At which share of Sb replaced by As does the density of AlGa4Sb5 (Imm2) equal 4.99 g/cm³, within 0.02 g/cm³? The question is answered by r2SCAN calculations in GPAW. The admissible settings for a run are limited to 0, 40, 60, 80 and 100 %.

The search begins at 60 %, where the result is 5.11 g/cm³. The result exceeds the target, but one run does not indicate the direction of change. A second run at 0 % gives 5.27 g/cm³.

The direction of the last step was wrong. A run at 80 %, on the opposite side, yields 5.03 g/cm³. Drawing a straight line through the two latest results gives about 93 % for the target. The run is made at 100 %, the nearest available setting, and yields 4.93 g/cm³. No available setting met the tolerance. The target of 4.99 g/cm³ lies between the results for the neighbouring settings 80 % and 100 %, but neither falls within the tolerance. The closer of the two is 80 %, with 5.03 g/cm³. Linear interpolation between the two results places the target at about 88 %.